Calculations with PBE in the unnamed plane-wave code serve to find the biaxial strain in the (0001) plane that brings the minimum direct gap of MgZn4S5 (R3m) to 1.973 eV, to within 0.030 eV. Calculations are available only at -1.5, 0, +1.5 and +3 %, so the answer must be chosen from these settings.

The first run, at +3 %, gives 1.879 eV. A value below the target at the extreme first setting leaves only the settings on one side. Of these, 0 % comes next and yields 2.150 eV. A linear estimate from the last two results puts the target at about +2.0 %, so the run is made at +1.5 %, the closest setting available, and gives 2.041 eV. With 1.973 eV lying between the results for the adjacent settings +1.5 % and +3 %, and neither result within the tolerance, no setting qualifies. The result for +1.5 %, 2.041 eV, is the closest. Linear interpolation suggests about +2.1 % as the setting that would reach the target.